## Finding the pressure at which ZrIn2S2N2 (P-6m2) reaches a set volume per atom

Target: a volume per atom of 17.59 Å³ for ZrIn2S2N2 (P-6m2), with a tolerance of 0.06 Å³. The setting to vary is the pressure, and the calculations use SevenNet-l3i5 in SevenNet. We can only run the calculations at 0, 2, 4 and 8 GPa.

The first run, at 0 GPa, gives 18.05 Å³. The value so far is too high. Since pressure lowers the volume per atom, we move to 4 GPa, which gives 17.46 Å³.

With 0 GPa and 4 GPa on either side of the target, we try 2 GPa in between and get 17.74 Å³. We end the search without a match. The neighbouring settings 2 GPa and 4 GPa bracket the target of 17.59 Å³, yet both miss the tolerance. 4 GPa comes closest, giving 17.46 Å³, and a linear estimate puts the target at about 3.1 GPa.